Which of 12 crystals of space group P4/mmm has a formation energy of -0.78 eV/atom, within 0.10 eV/atom? Candidates are calculated one after another with r2SCAN in the unnamed code.

From previous calculations, the mean nearest-neighbour distance is available for each candidate. These values are given below.

| candidate | mean nearest-neighbour distance (Å) |
|---|---|
| Ti2TaAl5 | 2.7726 |
| TaAl3Ni2 | 2.5335 |
| TiNb3 | 2.8373 |
| La2MgCdAg4 | 3.1190 |
| TaAlPt2 | 2.6845 |
| Y3Zn2Ag | 3.0926 |
| ZrAlSiC | 2.4129 |
| Zr2TiZn | 2.9415 |
| Na2TaNbO6 | 2.1352 |
| SrTiBi2O6 | 2.3108 |
| RbCa2Nb3O10 | 2.0611 |
| Ta2Al8NiCu | 2.6297 |

In choosing among the candidates, use is made of the observation that, for crystals of space group P4/mmm, a larger mean nearest-neighbour distance mostly goes with a higher formation energy.

A formation energy of -3.01 eV/atom is obtained for RbCa2Nb3O10, the first candidate.

The result is too low. Ti2TaAl5, whose mean nearest-neighbour distance is larger at 2.7726 Å, follows and gives -0.40 eV/atom.

A linear estimate from the last two results places the target near a mean nearest-neighbour distance of 2.6690 Å. The closest remaining candidate, TaAlPt2 at 2.6845 Å, yields -0.84 eV/atom.

This crystal is therefore the one that was sought, and the search ends.